We search for the shear strain between [100] and [010] that brings the band gap of Zr3HfO8 (Pmm2) to 6.08 eV, within 0.01 eV, using HSE06@PBE calculations in GPAW. Structural relaxation preceded these calculations and was done with PBEsol. Results can be obtained for 0, +1.5, +3 and +4.5 %, but not for intermediate or other settings.

The run at 0 % comes first and gives 6.17 eV. With the value of the first run too high at the extreme setting, the search can proceed in one direction only. It continues with +3 %, giving 6.08 eV. The result meets the target of 6.08 eV within tolerance, so the search stops here, after two runs.